Among 15 crystals that contain bismuth, we look for one with an elastic constant C44 of 106.8 GPa, within 3.0 GPa. The elastic constant C44 is calculated for one candidate at a time with MACE-MPA-0 in MACE. The starting point is the formation energy of each candidate, which earlier calculations have already supplied:

```
candidate   structure  formation energy (eV/atom)
Ca4BiSbO         I4mm                     −1.6079
NiBi2            P31m                     −0.0253
CuAuSnBi         P3m1                     −0.0523
Cu3BiTe4        I-42m                     −0.0839
BaLiBi          P-6m2                     −0.7917
Al3BiO6            R3                     −2.5867
AlInBiP           R3m                     −0.1066
BaSrBi5Sb      P4/mmm                     −0.4653
NaTi2BiO6      P4/mmm                     −2.5245
LaAl2BiO6       P-3m1                     −2.6606
Ca4BiPO          I4mm                     −1.6269
Au4PbBi         F-43m                     −0.0716
Al6GaBiAs6        R3m                     −0.3718
In2CdGeBi4      I-42m                      0.0965
Ba2RuBiO6       Fm-3m                     −1.9470
```

Among crystals that contain bismuth, a higher formation energy has mostly gone together with a lower elastic constant C44 in earlier results, and the search makes use of this.

Starting with Ba2RuBiO6, we find an elastic constant C44 of 35.4 GPa. Too low, so we move to a lower formation energy. The choice is LaAl2BiO6, whose formation energy is −2.6606 eV/atom, and its result is 106.1 GPa. With this, the target of 106.8 GPa is met within the tolerance, and the search among the crystals is over.